**Effect of biaxial strain in the (001) plane on the mean nearest-neighbour distance of NbO (Pm-3m)**

At which biaxial strain in the (001) plane does the mean nearest-neighbour distance of NbO (Pm-3m) reach 2.1104 Å, within 0.0020 Å? Calculations with PBE in VASP answer this. Values are available at -2, -1, 0, +1 and +2 %. Other settings have no entries.

Run 1 is at +1 %. The result is 2.1325 Å. So far the result is too high. We know that stretching a crystal usually moves its atoms apart. This points to -1 %, which gives 2.1096 Å. The result is within the tolerance, so no further run is needed. The runs can be interpolated. This puts exactly 2.1104 Å at about -0.93 %.